Which biaxial strain in the (0001) plane brings the minimum direct gap of WSeS (P3m1) to 1.176 eV, within 0.020 eV? WC calculations in Quantum ESPRESSO give the answer. The structures were relaxed beforehand with PBE+D3(BJ), a different method. Runs are possible only at 0, +0.8, +1.6 and +2.4 %.

Starting at 0 % gives 1.286 eV.

Because the first run already sits at the end of the available range and its result is too high, the search continues on the one remaining side with +0.8 %, which yields 1.179 eV. That is close enough to the target of 1.176 eV, and the search stops after two runs.